### Tuning the transverse strain of Ni3PtSi3Ge (Pm) by strain along [100] under uniaxial stress

Here we look for the strain along [100] under uniaxial stress at which the transverse strain of Ni3PtSi3Ge (Pm) equals -0.55 %, within 0.10 %, based on PBEsol calculations in VASP 6.6.1. Runs are available only at the following settings: -3, -1.5, +1.5 and +3 %.

The first calculation is done at -1.5 % and comes out at 0.52 %.

Going to +3 % is the natural next step, because the value is too high and a crystal that is stretched in one direction usually shrinks across it. The run at +3 % gives -1.01 %.

From a straight line through the two latest results, the target should be reached at roughly +1.6 %. At +1.5 %, the nearest setting available, the result is -0.49 %.

This result is close enough to the target of -0.55 %, and the search stops after three runs.